# Search for a specified shear modulus in crystals that contain manganese

Using PET-OMat-S in UPET, we calculate the shear modulus of 10 crystals that contain manganese one by one until a value of 27.11 GPa, within 3.00 GPa, is found. Earlier calculations provide the volume per atom of each candidate, listed as follows.

| candidate | volume per atom (Å³) |
|---|---|
| MnNi9Pt2 (P4/mmm) | 11.84 |
| MnFeNi2 (I4/mmm) | 11.29 |
| MnCdS2 (Cm) | 24.02 |
| MnFeCo2Ni4 (C2/m) | 11.11 |
| MnFeCo3Pt3 (Pmmm) | 12.72 |
| MgMnSeS (Pmm2) | 24.30 |
| MnFe3Ni2Pt2 (Pmmm) | 12.82 |
| Mn2GaCo4Si (P4/mmm) | 11.43 |
| V2MnCdO7 (C2) | 14.16 |
| MnZnSeS (R3m) | 18.39 |

Earlier results for crystals that contain manganese link a larger volume per atom to a lower shear modulus in most cases, and the candidates are chosen accordingly.

We start with Mn2GaCo4Si, which gives 100.39 GPa.

Since the result exceeds the target, the next candidate has a larger volume per atom. This is MnCdS2 (24.02 Å³), which gives 15.77 GPa.

The value is too low. We therefore turn to V2MnCdO7, whose volume per atom is smaller at 14.16 Å³, and obtain 25.41 GPa.

This matches the target of 27.11 GPa, so the search ends with this crystal.